# Search among crystals that contain bromine for a wanted formation energy

Among 12 crystals that contain bromine, one with a formation energy of -1.469 eV/atom to within 0.040 eV/atom was sought. Candidates were calculated one at a time with PBEsol in VASP.

Earlier calculations provide the mean nearest-neighbour distance of each candidate, as given in the table below.

```
candidate                  mean nearest-neighbour distance (Å)
Cs2Pb2I2BrCl3 (Pmmm)                                      3.13
KCrBr3 (cubic perovskite)                                 2.80
CsTiTlBr6 (P3m1)                                          2.70
Cs3BiBr6 (Fm-3m)                                          3.18
Na3YBr6 (Fm-3m)                                           2.98
CsKAgBiI5Br (Imm2)                                        3.12
Cs2InAgBr6 (Fm-3m)                                        2.93
Cd2H2BrClO2 (P3m1)                                        1.74
Zn2PBr (P2)                                               2.34
Al2PBr (P4/mmm)                                           2.85
LiCuHBr (P3m1)                                            2.03
Cs2Pb2Br3Cl3 (P-4m2)                                      3.09
```

In earlier results for crystals that contain bromine, a larger mean nearest-neighbour distance usually came with a lower formation energy. Candidates were selected with this in mind.

The first candidate is CsTiTlBr6, with a calculated formation energy of -1.416 eV/atom.

The value lies above the target. The search therefore moves to KCrBr3, whose mean nearest-neighbour distance of 2.80 Å is larger, and obtains -1.171 eV/atom.

The result for KCrBr3 moved away from the target, contrary to the rule of thumb, so the mean nearest-neighbour distance is evidently not all that counts. As the value is above the target, Cs2Pb2Br3Cl3 is chosen next for its larger mean nearest-neighbour distance of 3.09 Å, and it gives -1.467 eV/atom.

This crystal is therefore the one sought, and the search ends here.